Screening crystals that contain sulfur for a target minimum direct gap

We have 10 crystals that contain sulfur and want the one with a minimum direct gap of 1.903 eV, allowing 0.060 eV. The minimum direct gap is calculated with LDA in SIESTA for one candidate at a time.

For each candidate, the volume per atom is known from earlier calculations, as shown in the table.

```
candidate          volume per atom (Å³)
MgCu2SiS4 (I-42m)                 18.05
Zn3HgPbS5 (R3m)                   22.56
ZrPtSe2S2 (P2/m)                  20.81
GaIn3Se2S2 (P3m1)                 25.39
HgPbS2 (P3m1)                     29.13
Ga2In6Se5S3 (Pm)                  26.38
LiZr2BiS6 (Pmm2)                  24.94
CaSO4 (P6_222)                    13.93
Mg2Sn2SeS3 (Cm)                   21.38
GaS (R-3m)                        20.87
```

Earlier results tell us something useful here: among crystals that contain sulfur, the minimum direct gap is mostly smaller when the volume per atom is larger. The choice of candidates follows this trend. For HgPbS2, our first candidate, the calculation gives 1.156 eV. Since we are below the target, we move to a smaller volume per atom and try Ga2In6Se5S3, with a volume per atom of 26.38 Å³. This gives 0.473 eV. Unexpectedly, Ga2In6Se5S3 lands further from the target than before. The volume per atom alone does not decide the result. We keep searching. We need a higher result, which points to a smaller volume per atom. Zn3HgPbS5, with 22.56 Å³, gives 1.178 eV. Fitting a straight line through the last two results, the target lies near a volume per atom of 18.63 Å³. So we try MgCu2SiS4, with a volume per atom of 18.05 Å³, and obtain 1.902 eV. This lies within the tolerance of the target, so we have found our crystal.